Here the question is at what biaxial strain in the (0001) plane the mean nearest-neighbour distance of SnC (P6_3mc) comes to 2.1553 Å within 0.0020 Å, and it is answered by PBEsol calculations run in the unnamed plane-wave code. At -1.6, -0.8, 0, +0.8 and +1.6 %, and at no other setting, runs could be performed.

Starting at 0 %, the calculation yields 2.1774 Å.

Given that stretching a crystal usually moves its atoms apart, and that the value so far is too high, the next setting is -0.8 %. It gives 2.1660 Å.

Next, -1.6 % is chosen as the available setting nearest to -1.55 %, where a straight line through the last two results meets the target. It gives 2.1550 Å.

Thus -1.6 % is the setting sought, with 2.1550 Å, reached in three runs.

Listed in the following table, in the order in which they were carried out, are all runs described above.

```
strain (%)	mean nearest-neighbour distance (Å)
0	2.1774
-0.8	2.1660
-1.6	2.1550
```